The question addressed here is at which pressure the volume per atom of K5LiSe3 (P-62m) reaches 31.7 Å³, within 0.3 Å³, and it is answered by PBE calculations in GPAW 26.7.0. Calculations are available only at 0, 1, 2 and 3 GPa, so the answer can be given only in terms of these settings.

Starting at 3 GPa, the first run returns 30.2 Å³. It is established that pressure lowers the volume per atom. As the value found up to this point is too low, the search continued at 2 GPa, where the calculation gave 31.7 Å³. With this value inside the tolerance, the search is complete, having taken two runs in total.